At which share of S replaced by Te does the gap between filled and empty levels of AlAgS2 (P3m1) reach 1.252 eV, within 0.020 eV? Calculations with LDA in CP2K 2026.2 answer this. Structure relaxation was done separately, with HSE06. The settings available for runs are 0, 2.78, 5.56 and 12.5 %, and no others.

At 5.56 %, the first run yields 1.196 eV.

This lies below the target. A second run at 12.5 % should show which way to go. It yields 0.888 eV.

The value moved away from the target. So we turn around and run at 2.78 %. The result is 1.241 eV.

The run at 2.78 % gives 1.241 eV, which meets the target of 1.252 eV. The search took three runs.